Minimum direct gap target across crystals of space group P3_221 that contain oxygen

Which of 9 crystals of space group P3_221 that contain oxygen has a minimum direct gap of 6.167 eV, within 0.200 eV? Candidates are calculated one by one with HSE06@PBE in GPAW 26.7.0. Geometry came from a prior PBEsol relaxation. Mean atomic mass, already available, per candidate:

```
candidate  mean atomic mass (u)
SiO2                      20.03
SnO2                      50.24
AlNO4                     17.50
AlBiO4                    49.99
HfO2                      70.16
CO2                       14.67
AlSbO4                    35.46
AlPO4                     20.33
AlAsO4                    27.65
```

For crystals of space group P3_221 that contain oxygen, a higher mean atomic mass has mostly gone with a smaller minimum direct gap in earlier results. That trend steers the selection.

The first crystal calculated is AlSbO4, with a minimum direct gap of 4.556 eV. The result is below target, so AlPO4, with a lower mean atomic mass of 20.33 u, is next. It gives 7.702 eV. A straight line through the last two results puts the target at a mean atomic mass of about 27.71 u. Closest remaining: AlAsO4 (27.65 u), giving 6.066 eV. This crystal is the one the search was looking for.